Among 11 crystals of space group Cm, we search for one with a minimum direct gap of 3.4 eV within 0.1 eV, calculating each candidate separately with LDA in SIESTA. Structural relaxation was not part of these runs: it had been done before with PBE. The table gives the known mean atomic mass of the candidates.

```json
[
  {"candidate": "Y2TaNO8", "mean atomic mass (u)": 41.73},
  {"candidate": "Y2TaAsO8", "mean atomic mass (u)": 46.81},
  {"candidate": "Y2TaPO8", "mean atomic mass (u)": 43.14},
  {"candidate": "Ga5InP6", "mean atomic mass (u)": 54.11},
  {"candidate": "Ga3InO6", "mean atomic mass (u)": 42.00},
  {"candidate": "Y3AlO6", "mean atomic mass (u)": 38.97},
  {"candidate": "Y2ScNbO7", "mean atomic mass (u)": 38.88},
  {"candidate": "Bi2Sb2Te5Se", "mean atomic mass (u)": 137.85},
  {"candidate": "Ga3InN4", "mean atomic mass (u)": 47.50},
  {"candidate": "Y2TaSbO8", "mean atomic mass (u)": 50.71},
  {"candidate": "Mg2Cd3Te4S", "mean atomic mass (u)": 92.83}
]
```

For crystals of space group Cm, a higher mean atomic mass mostly goes with a smaller minimum direct gap, as earlier results show. We use this to choose.

1. We begin with Y2TaNO8 and obtain 0.6 eV.
2. Too low, then. Next is Y2ScNbO7, whose mean atomic mass of 38.88 u is lower, and it yields 4.2 eV.
3. Too high, then. Next is Y3AlO6, whose mean atomic mass of 38.97 u is higher, and it yields 3.4 eV.

Since this crystal meets the target, the search is complete after three runs.